To find the strain along [0001] under uniaxial stress that gives KSrCO3F (P-6m2) a minimum direct gap of 4.066 eV (within 0.007 eV), we ran a series of PBEsol calculations in VASP 6.6.1. Keep in mind that the calculations are available at 0, +1.5, +3 and +4.5 % and at no other settings.

We start at 0 %. This gives 4.161 eV. Starting from an extreme setting, the first result was too high. Settings on that side are exhausted by definition, so we move inward to +3 %. The result there is 4.070 eV. That meets the target within the tolerance, which ends the search after two runs.